### The Young's modulus of crystals of space group P4/mmm and the choice of one crystal to match a target

We searched among 14 crystals of space group P4/mmm for one with a Young's modulus of 322.32 GPa, within 10.00 GPa, calculating the Young's modulus of one candidate at a time with PET-OMAD-S in UPET. Each candidate's volume per atom had been calculated earlier. The values were as follows.

| candidate | volume per atom (Å³) |
|---|---|
| CaIn2Sn | 25.09 |
| LiNiH2 | 6.15 |
| TiAl2Ag | 15.85 |
| NbAlIr2 | 14.48 |
| TiRu6W | 13.84 |
| TaW2Mo | 16.02 |
| TiTaVAl5 | 15.35 |
| SnPbSe2 | 27.43 |
| LiScPd2 | 15.15 |
| HfSF2 | 20.39 |
| LuYAl6 | 18.50 |
| TiAgIr2 | 14.59 |
| Li4SeS | 16.25 |
| SnPbTe2 | 32.32 |

Earlier data on crystals of space group P4/mmm showed a larger volume per atom mostly paired with a lower Young's modulus. The next candidate was chosen with this in mind.

We began with TaW2Mo and obtained 250.37 GPa.

Since the value was below the target, the search moved to a smaller volume per atom with TiRu6W, at 13.84 Å³, which gave 325.78 GPa.

With the value inside the tolerance around the target of 322.32 GPa, this crystal was the answer, found after two runs.